I wanted to know at which biaxial strain in the (0001) plane the effective hole mass of GaInSe2 (P3m1) reaches 0.255 mₑ, within 0.006 mₑ. I answered this with calculations using r2SCAN+D3(BJ) in VASP. Only the settings -0.75, 0, +0.75 and +1.5 % are open to calculation here.

A first calculation at -0.75 % gives 0.335 mₑ.

The first run was at an extreme setting and gave a value that was too high. Only settings on one side of it remain, so I continued with 0 %, which gives 0.301 mₑ.

The linear estimate from the last two runs is about +1.01 %. I used +0.75 %, the nearest setting available, and it gives 0.273 mₑ.

A straight line through the two latest runs points to about +1.23 %. The nearest available setting is +1.5 %, where I obtained 0.243 mₑ.

I stopped without a setting that matches. The target, 0.255 mₑ, falls between the results at +0.75 % and +1.5 %, which are adjacent, and neither is close enough. The nearest result belongs to +1.5 % and is 0.243 mₑ. Joining the two results by a straight line, I estimate that 0.255 mₑ would be reached at about +1.20 %.